## Choosing the biaxial strain in its plane that gives ZrTiPtS6 (single layer) its target electron affinity

We seek the biaxial strain in its plane at which ZrTiPtS6 (single layer) has an electron affinity of 5.062 eV (tolerance 0.005 eV). The electron affinity is calculated with HSE06, using Quantum ESPRESSO 7.5. The geometries used here come from relaxations with r2SCAN. The available settings are 0, +0.75, +1.5 and +3 %. Runs cannot be performed anywhere else.

We start at 0 % and obtain 5.006 eV.

Since the first run was already at an end of the range and came out too low, all remaining settings lie on one side. +0.75 % is next and gives 5.032 eV.

Linearly, the target would lie at about +1.62 %. The closest setting available is +1.5 %. It gives 5.059 eV.

That lies within the tolerance, and the search is complete after three runs.

All the runs mentioned so far are given in the table below, in the order of calculation.

```
strain (%)  electron affinity (eV)
0                            5.006
0.75                         5.032
1.5                          5.059
```